**SiO2 (C222_1): finding the right biaxial strain in the (001) plane for a target density**

Goal for SiO2 (C222_1): find the biaxial strain in the (001) plane at which its density reaches 2.131 g/cm³, within 0.004 g/cm³. We calculate this with PET-OMat-S in UPET. The available settings are limited to -1, -0.5, 0, +0.5 and +1 %, and the answer must be sought among these.

Starting point -0.5 %, result 2.150 g/cm³. +0.5 % is the next setting to try, since the current value is too high and stretching a crystal usually lowers its density. It comes out at 2.109 g/cm³.

A straight line through the last two runs hits the target at about -0.04 %. The nearest available setting is 0 %, which gives 2.130 g/cm³. That is within the tolerance, so the search stops here after three runs.